The task is to find, among 12 films with (110) faces, a crystal with a surface energy of 0.87 J/m², give or take 0.09 J/m². We compute the candidates one by one with PET-MAD-S 1.6 in UPET. The table lists the mean nearest-neighbour distance of each candidate from earlier calculations.

```
candidate     crystal structure    film  mean nearest-neighbour distance (Å)
ZnTe(110)           zinc blende   6.4 Å                                2.598
AlAs(110)           zinc blende  12.2 Å                                2.438
GaSb(110)           zinc blende   8.8 Å                                2.642
La2BiTe(110)           I4_1/amd   9.2 Å                                3.194
PtW(110)                 P4/mmm  11.6 Å                                2.650
KI(110)               CsCl type  15.4 Å                                3.669
LaB6(110)                 Pm-3m   8.8 Å                                1.869
CdCu2(110)               I4/mmm  10.9 Å                                2.529
LaAu(110)             CsCl type  21.0 Å                                3.136
HfTiCN(110)              P4/mmm   4.5 Å                                2.120
ScInN2(110)              P4/mmm   9.2 Å                                2.231
MgAg(110)             CsCl type   7.0 Å                                2.803
```

Earlier results for films with (110) faces show that a larger mean nearest-neighbour distance mostly goes with a lower surface energy. This guides the choice.

For ZnTe(110), the first candidate, the surface energy is 0.38 J/m². Below target. ScInN2(110) has a smaller mean nearest-neighbour distance, 2.231 Å, and gives 1.12 J/m². A straight line through the last two results puts the target at a mean nearest-neighbour distance of about 2.355 Å. Of the remaining crystals, AlAs(110) comes nearest (2.438 Å). It gives 0.85 J/m². The result meets the target of 0.87 J/m², so this is our crystal.